GaAuTeSe (R3m): solving for the biaxial strain in the (0001) plane that yields a given density

We want to find the biaxial strain in the (0001) plane at which GaAuTeSe (R3m) has a density of 6.779 g/cm³, give or take 0.005 g/cm³. The runs use SevenNet-0 in SevenNet 0.13.0. The settings available for a run are -0.5, 0, +0.5 and +1 %, and nothing in between.

Running at 0 % first, we obtain 6.838 g/cm³. The result so far is too high. Since stretching a crystal usually lowers its density, the next run moves to +1 %, which gives 6.778 g/cm³. This is within the tolerance of the target, so the search stops here. An interpolation between the calculated points puts exactly 6.779 g/cm³ at around +0.983 %.